# Which share of Zn replaced by Mg gives Zn (hcp) the density I wanted

I searched for the share of Zn replaced by Mg at which the density of Zn (hcp) comes to 4.182 g/cm³, with a tolerance of 0.300 g/cm³, running PBEsol in VASP. Keep in mind that I can only compute at 0, 33.3, 50, 83.3 and 100 %.

My first run was at 83.3 %, which gives 2.515 g/cm³.

That falls short of the target. With only one run the direction is unknown, so I checked 33.3 %, which gives 5.262 g/cm³.

From a linear estimate on the last two runs, the target should be at about 53 %. I went with 50 %, the nearest option, and it gives 4.125 g/cm³.

That meets the target within the tolerance, after three runs.